For HfTi3O8 (C222), runs with MACE-MPA-0 in MACE were used to locate the share of Ti replaced by Zr that gives a lattice parameter c of 5.653 Å ± 0.010 Å. Calculations are available only at the following settings: 0, 33.3, 66.7 and 100 %.

At 100 %, the initial calculation yields 5.749 Å. The search began at the end of the range of settings. That result exceeded the target, which leaves settings in only one direction. Accordingly, 33.3 % followed, with a result of 5.577 Å. A linear estimate from the last two results places the target near 63 %. The closest setting, 66.7 %, gives 5.648 Å. With this result the target of 5.653 Å is met within the tolerance, and the search ends.

A complete list of the runs described above follows, arranged in the order of execution.

```
share replaced (%)  c (Å)
100                 5.749
33.3                5.577
66.7                5.648
```